**The pressure at which LaCuS2 (P2_1/c) attains a chosen mean nearest-neighbour distance**

For LaCuS2 (P2_1/c), we searched for the pressure that brings the mean nearest-neighbour distance to 2.4400 Å, allowing a deviation of 0.0040 Å, using PBEsol as implemented in CP2K. Runs are available at 0, 4, 8 and 16 GPa and at no other settings.

The first run, at 4 GPa, gives 2.4283 Å. The value so far is too low. Since pressure usually brings the atoms closer together, the next run moved to 0 GPa, which gave 2.4469 Å. No available setting meets the tolerance. The target of 2.4400 Å lies between the results for the neighbouring settings 0 GPa and 4 GPa, but neither is close enough. The nearer of the two is 0 GPa, at 2.4469 Å, and a straight line between the two results reaches the target at about 1.5 GPa.